## Screening crystals of space group Pmm2 for a target shear modulus

Among 9 crystals of space group Pmm2, the aim is a shear modulus of 23.9 GPa within 2.0 GPa. Candidates are calculated one after another with SevenNet-l3i5 in SevenNet. Listed below is the mean nearest-neighbour distance for each candidate, as found in earlier calculations.

```
candidate,mean nearest-neighbour distance (Å)
CoNiSiGe,2.35
Co6Si5Ge,2.33
Al4As3P,2.43
BaHf2PbO6,2.20
Cu3Pt3SnSb,2.66
MnFe2Ni5Pd4,2.54
GaCu6Pb,2.57
Cu5AuSn2,2.67
Lu2Zn4CoPb4,2.87
```

Guiding the choice is a trend seen in earlier results for crystals of space group Pmm2: a larger mean nearest-neighbour distance mostly goes with a lower shear modulus.

The first candidate is Lu2Zn4CoPb4, with a shear modulus of 17.4 GPa. For Cu5AuSn2, chosen for its smaller mean nearest-neighbour distance of 2.67 Å after a result that was too low, the calculation gives 15.3 GPa. Contrary to the rule of thumb, the result for Cu5AuSn2 is further from the target. The mean nearest-neighbour distance alone does not settle the matter, and the search proceeds. With the value below the target, GaCu6Pb is tried next for its smaller mean nearest-neighbour distance of 2.57 Å. The result is 22.8 GPa. This is the crystal that was looked for, and the search ends here.